How I found the share of S replaced by Te for a chosen lattice parameter b in Zn5CdSe3S3 (Cm)

To find the share of S replaced by Te that brings the lattice parameter b of Zn5CdSe3S3 (Cm) to 4.1599 Å (within 0.0100 Å), I ran a series of Stillinger-Weber calculations in LAMMPS 22 Jul 2025. I can only run the calculations at 0, 33.3, 66.7 and 100 %, so the answer has to come from one of those settings.

I started at 66.7 % and got 4.1222 Å.

This is below the target, but one run isn't enough to know where to go, so the second run was at 33.3 %, giving 4.0583 Å.

A straight line through the last two runs reaches the target at about 86 %. The nearest setting I can use is 100 %, which gives 4.1962 Å.

The target of 4.1599 Å lies between the results for 66.7 % and 100 %, which are neighbouring settings, but neither result is within the tolerance. The closer one is 100 %, with 4.1962 Å. A straight line between the two results reaches the target at about 84 %.

For reference, this is the full list of runs, in the order they were done.

| share replaced (%) | b (Å) |
|---|---|
| 66.7 | 4.1222 |
| 33.3 | 4.0583 |
| 100 | 4.1962 |